Target density among crystals that contain niobium

Which of 14 crystals that contain niobium has a density of 11.1 g/cm³, within 0.2 g/cm³? Candidates were calculated one at a time with MACE-MPA-0 in MACE.

The mean atomic mass of each candidate was already known and is listed below.

```json
[
  {"candidate": "NbSbO4 (P2_1/c)", "mean atomic mass (u)": 46.4},
  {"candidate": "CsNbO3 (Amm2)", "mean atomic mass (u)": 54.8},
  {"candidate": "NbW2Mo2 (Fmm2)", "mean atomic mass (u)": 130.5},
  {"candidate": "LaNbAl2O7 (Cmcm)", "mean atomic mass (u)": 36.2},
  {"candidate": "TaNb3C4 (Imm2)", "mean atomic mass (u)": 63.5},
  {"candidate": "Zr5NbC3N3 (P3m1)", "mean atomic mass (u)": 52.3},
  {"candidate": "Sr2NbSbO6 (I4/m)", "mean atomic mass (u)": 48.6},
  {"candidate": "Ti3NbC4 (Pm-3m)", "mean atomic mass (u)": 35.6},
  {"candidate": "TiNb3Co8 (P-4m2)", "mean atomic mass (u)": 66.5},
  {"candidate": "NaLiTaNbO6 (C2)", "mean atomic mass (u)": 40.0},
  {"candidate": "TaNbCo4 (R-3m)", "mean atomic mass (u)": 84.9},
  {"candidate": "TaNbV2O8 (C2/m)", "mean atomic mass (u)": 42.0},
  {"candidate": "TaNbCo6 (P4/mmm)", "mean atomic mass (u)": 78.4},
  {"candidate": "Sr2TiNbO6 (I4/m)", "mean atomic mass (u)": 41.2}
]
```

The choice was guided by earlier results for crystals that contain niobium, in which a higher mean atomic mass mostly went with a higher density. For TiNb3Co8, the first candidate, the density came out as 8.7 g/cm³. Being too low, the result pointed to a higher mean atomic mass. TaNbCo4 (84.9 u) was calculated next and gave 11.0 g/cm³. This was the crystal that was sought, and the search stopped after two runs.